Crystals of three elements screened by effective hole mass

The search covers 10 crystals of three elements. Goal: an effective hole mass of 1.09 mₑ, within 0.06 mₑ. Each candidate is run separately with PBE in GPAW with local orbitals. The minimum direct gap of every candidate is known from earlier calculations and listed below.

| candidate | minimum direct gap (eV) |
|---|---|
| Mg3Cd5Te8 (Cm) | 1.1 |
| Cd5Te3Se2 (Cm) | 0.4 |
| Si2GeN4 (P2_1/m) | 3.6 |
| AlIn4P5 (Imm2) | 0.9 |
| SnSiO4 (I4_1md) | 1.9 |
| Pb4Te3Se (P3m1) | 1.1 |
| Cd5Pb3Te8 (Cm) | 1.2 |
| Y2ZrO5 (Cmcm) | 4.6 |
| Si5SnC6 (Cm) | 2.3 |
| Bi3AsO7 (P-1) | 2.1 |

In earlier results on crystals of three elements, minimum direct gaps and effective hole masses mostly rise together: a larger minimum direct gap, a larger effective hole mass. That guides the choice. The first candidate is AlIn4P5. Its effective hole mass comes out as 0.17 mₑ. Below target, so Si5SnC6 is chosen for its larger minimum direct gap of 2.3 eV. It yields 0.71 mₑ. Linear estimate from the last two results: a minimum direct gap near 3.3 eV. Of the remaining candidates, Si2GeN4, at 3.6 eV, comes nearest. Result: 1.11 mₑ. This is the crystal that was looked for.